Target: a volume per atom of 18.41 Å³ for In4NiAg6Au (Cm), within 0.03 Å³. Calculations with r2SCAN in VASP 6.6.1 search over biaxial strain in the (010) plane. The search is limited to runs at -2, -1, 0, +1 and +2 %.

A first calculation at 0 % yields 18.25 Å³.

So far the result is too low, and stretching a crystal usually gives it more volume. The search therefore moves to +1 %: 18.42 Å³.

The result lies within tolerance, and the search is complete after two runs.